The aim is to identify, among 14 crystals of space group R-3, a crystal whose band gap is 4.17 eV to within 0.20 eV. Candidates are calculated one after another with r2SCAN using the unnamed code. The geometries used here were obtained from an earlier relaxation with PBE. The following table gives the known mean atomic mass for all candidates.

```
candidate  mean atomic mass (u)
Li2TaVO6                     34
GaInO3                       47
PdPtF6                       52
ZnSiO3                       28
Li2TaAsO6                    37
Li2TaPO6                     32
Li2TaSbO6                    41
IrMo3O8                      51
HfCoO3                       57
KSbO3                        42
NaNbO3                       33
HfPdO3                       67
FeAgC2O6                     28
TiCoO3                       31
```

The choice of candidate is guided by earlier results for crystals of space group R-3: where the mean atomic mass is higher, the band gap is mostly smaller. The first calculation, for PdPtF6, yields 0.00 eV. This result is too low. A crystal with a lower mean atomic mass is therefore next. This is ZnSiO3, with a mean atomic mass of 28 u. It gives 4.31 eV. As the result falls within the tolerance, this crystal is the one the search was for.